### How to pick, from sheets that contain chlorine, a crystal with a chosen in-plane Young's modulus

Using PBE in Quantum ESPRESSO, we calculate the in-plane Young's modulus of one candidate at a time, looking among 10 sheets that contain chlorine for one that gives 34.6 N/m within 4.0 N/m.

The table below lists the mean nearest-neighbour distance of each candidate, taken from earlier calculations.

\begin{tabular}{lr}
\hline
candidate & mean nearest-neighbour distance (Å) \\
\hline
Zr2BrN2Cl & 2.3793 \\
Hf2BrN2Cl & 2.3668 \\
InCl & 2.8552 \\
MgCl2 & 2.5258 \\
CdCl2 & 2.6729 \\
MnCl2 & 2.5503 \\
PbCl2 & 2.9425 \\
SnCl2 & 2.8930 \\
LiAlCl4 & 2.3561 \\
ZnCl2 & 2.4883 \\
\hline
\end{tabular}

Among sheets that contain chlorine, earlier results show that the in-plane Young's modulus is mostly lower when the mean nearest-neighbour distance is larger. This guides our choice of candidate. To begin, we take MnCl2, which gives 30.4 N/m. We are below the target, so we go to MgCl2, whose mean nearest-neighbour distance of 2.5258 Å is smaller. This gives 36.1 N/m. This crystal matches the target closely enough, and the search is complete.